## Searching among crystals that contain hafnium for a wanted refractive index at 589 nm with excitons

Using HSE06+BSE in VASP, we calculate the refractive index at 589 nm with excitons of one candidate at a time, looking among 12 crystals that contain hafnium for one that gives 2.322 within 0.010. The structures used here were relaxed beforehand with r2SCAN, another method. Earlier calculations give the energy of the first bright exciton for every candidate, as shown in the following table.

| candidate | first bright exciton (eV) |
|---|---|
| ZrHfO4 (P-4m2) | 5.41 |
| HfGeO4 (I4_1/a) | 5.88 |
| HfSiO4 (I4_1/amd) | 6.52 |
| Hf3TiO8 (P-43m) | 4.55 |
| HfZnF6 (R-3) | 7.34 |
| Zr3HfO8 (P1) | 5.23 |
| MgHfO3 (R3c) | 6.17 |
| ZrHf3O8 (P1) | 5.45 |
| ZrHf3O8 (I-42m) | 5.77 |
| HfO2 (I4_1/amd) | 5.75 |
| HfO2 (Pbcn) | 5.81 |
| Hf3N2O3 (Cmcm) | 4.25 |

When we look at earlier results for crystals that contain hafnium, a higher energy of the first bright exciton tends to go with a lower refractive index at 589 nm with excitons. That gives us a sensible way to choose. First up is MgHfO3, for which we obtain 2.051. We are below the target, so we go to Zr3HfO8, whose energy of the first bright exciton of 5.23 eV is lower. This gives 2.321. This crystal matches the target closely enough, and the search is complete.